At which thickness of a film with (100) faces does the electron affinity of Zn5Te2S3 (C2) reach 4.25 eV, to within 0.02 eV? Calculations with PBEsol in the unnamed code are used to find out. Calculations can be run only at the following settings: 4.5, 8.9, 13.4 and 17.8 Å.

Starting at 8.9 Å, we obtain 4.15 eV.
Too low, then. Since one run alone does not indicate the direction, we make a second at 13.4 Å and obtain 4.26 eV.
The result falls within the tolerance, so no further runs are needed. In all, two runs were made.